Tuning the band gap of RuO4 (C2/c) by pressure

The aim of this search is to find the pressure at which the band gap of RuO4 (C2/c) reaches 2.21 eV, within 0.02 eV. Each setting is checked by a calculation with rev-vdW-DF2 in VASP. No runs can be made between the listed settings, which are 0, 1.5, 3 and 6 GPa.

The first run, at 0 GPa, gives 2.33 eV. With the starting setting at the edge of what is available and its result above the target, the search can only proceed in one direction. It moves to 3 GPa, where the calculation returns 2.14 eV. From the last two points, a linear estimate places the target at roughly 1.9 GPa. The run at 1.5 GPa, the closest setting on offer, returns 2.22 eV. Since the result falls inside the tolerance, the search is complete after three runs.

For reference, the runs described so far are listed below in the order in which they were performed.

\begin{tabular}{lr}
\hline
pressure (GPa) & band gap (eV) \\
\hline
0 & 2.33 \\
3 & 2.14 \\
1.5 & 2.22 \\
\hline
\end{tabular}